### Picking a crystal by its ionisation energy from among films that contain beryllium

The task: find among 8 films that contain beryllium one whose ionisation energy is 3.58 eV, within 0.08 eV. I worked through the candidates one at a time with PBEsol in GPAW 26.7.0. The geometries were relaxed beforehand, using PBE.

The table below lists the band gap for every candidate, taken from earlier calculations.

```
candidate          crystal structure                    film  band gap (eV)
BeTe(11-20)                 wurtzite                  14.0 Å          2.061
ZnBeO2(110)                    I-42d                   7.6 Å          2.548
Zn3Be3Se2S4(010)                  Cm                  11.2 Å          2.879
LiBeAs(100)                        –  9 Å, Li at the surface          1.052
MgBeO2(11-20)                   P3m1                   4.5 Å          3.265
Be2Cd2TeS3(11-20)               P3m1                   3.9 Å          2.866
CaBe2CS(11-20)                  P3m1                   6.9 Å          1.973
BeCd2Se2S(010)                  Imm2                  12.3 Å          1.349
```

For films that contain beryllium, earlier results show a clear tendency: a larger band gap mostly comes with a higher ionisation energy. I let this guide the choice. The search opens with MgBeO2(11-20), whose ionisation energy turns out to be 5.52 eV. Since the value is too high, I chose CaBe2CS(11-20), with a band gap of 1.973 eV, which is smaller. The result is 3.54 eV. This is the crystal I was looking for, and the search ends after two runs.